The biaxial strain in the (001) plane at which AlGa (C2/m) attains a volume per atom of 16.76 Å³, within 0.03 Å³, is sought through calculations with r2SCAN in VASP. Results are available solely for 0, +1, +2 and +3 %.

A first calculation at 0 % yields 16.52 Å³. The value so far is too low. Since stretching a crystal usually gives it more volume, the next run uses +1 %, which gives 16.75 Å³. The result matches the target of 16.76 Å³ within the tolerance, so the search ends after two runs.